We sought, among 11 films with (11-20) faces that contain antimony, a crystal with an ionisation energy of 4.587 eV, within 0.020 eV. The ionisation energy was calculated for one candidate at a time with PBE in the unnamed code. The table below gives the mean nearest-neighbour distance of each candidate, taken from earlier calculations.

| candidate | crystal structure | film | mean nearest-neighbour distance (Å) |
|---|---|---|---|
| AlBSb2(11-20) | R3m | 8.1 Å | 2.3755 |
| Ga2BiSb(11-20) | R3m | 4.5 Å | 2.6818 |
| ZnSiSb2(11-20) | R3m | 4.3 Å | 2.5433 |
| CaSb2O6(11-20) | P-31m | 5.3 Å | 1.9748 |
| Na6BiSb(11-20) | P-6m2 | 10.9 Å | 3.1183 |
| AlGa2In2Sb5(11-20) | R3m | 9.0 Å | 2.7323 |
| GaAlSb2(11-20) | R3m | 8.8 Å | 2.6788 |
| GaIn4Sb5(11-20) | R3m | 9.3 Å | 2.8060 |
| AlInSbAs(11-20) | P3m1 | 8.6 Å | 2.5640 |
| GaInSbAs(11-20) | R3m | 6.6 Å | 2.6094 |
| Ga2InSbAs2(11-20) | P3m1 | 8.6 Å | 2.5380 |

The choice of the next candidate draws on earlier results for films with (11-20) faces that contain antimony, in which a larger mean nearest-neighbour distance was mostly accompanied by a lower ionisation energy.

Starting with ZnSiSb2(11-20), the calculated ionisation energy is 5.025 eV.

Since the result is too high, a candidate with a larger mean nearest-neighbour distance was selected, namely Ga2BiSb(11-20) (2.6818 Å), which gives 4.594 eV.

This crystal is therefore the one sought, and the search ends here.